Finding a crystal with a required surface energy among films that contain strontium

Here we search 15 films that contain strontium for one with a surface energy of 1.00 J/m², accepting a deviation of 0.03 J/m². The calculations, made one candidate at a time, use PBEsol in GPAW 26.7.0.

The following table gives the mean nearest-neighbour distance for every candidate. These values were obtained in earlier calculations.

\begin{tabular}{lrrr}
\hline
candidate & crystal structure & film & mean nearest-neighbour distance (Å) \\
\hline
SrZrPI(11-20) & R3m & 8.1 Å & 2.711 \\
SrMn2As2(11-20) & P-3m1 & 4.0 Å & 2.480 \\
SrSe(110) & rock salt & 19.7 Å & 3.053 \\
SrCo2Ge2(101) & I4/mmm & 7.5 Å & 2.372 \\
Sr2Li2TeC(100) & Pmn2\_1 & 4.1 Å & 2.411 \\
SrCeO3(11-20) & P3m1 & 3.8 Å & 2.149 \\
Ba4Sr(100) & I4/m & 16.2 Å & 4.143 \\
SrGa2CdPd(100) & P4/nmm & 8.8 Å & 2.681 \\
SrBi3(111) & Cu3Au type & 11.5 Å & 3.384 \\
SrCdF4(11-20) & R-3m & 7.9 Å & 2.301 \\
SrAlGa(11-20) & P-6m2 & 4.4 Å & 2.716 \\
CsSrBr3(001) & Pnma & 4.0 Å & 3.031 \\
Sr2TiSnO6(100) & I4/m & 11.2 Å & 2.046 \\
SrAgSF(100) & P4/nmm & 4.0 Å & 2.431 \\
Sr2ZrTiO6(100) & I4/m & 5.6 Å & 2.004 \\
\hline
\end{tabular}

Within films that contain strontium, earlier results show that the surface energy is mostly lower when the mean nearest-neighbour distance is larger. This observation guides the choice that follows.

We begin with Ba4Sr(100). Its surface energy comes out as 0.39 J/m².

The result lies below the target. We therefore turn to CsSrBr3(001), which has a smaller mean nearest-neighbour distance of 3.031 Å, and obtain 0.22 J/m².

Against our expectation, CsSrBr3(001) takes us further from the target. Evidently the mean nearest-neighbour distance does not determine the result on its own. We are below the target, so we look for a smaller mean nearest-neighbour distance. The choice falls on Sr2ZrTiO6(100), with 2.004 Å, which gives 1.01 J/m².

This is the crystal we were looking for, and the search ends here after three runs.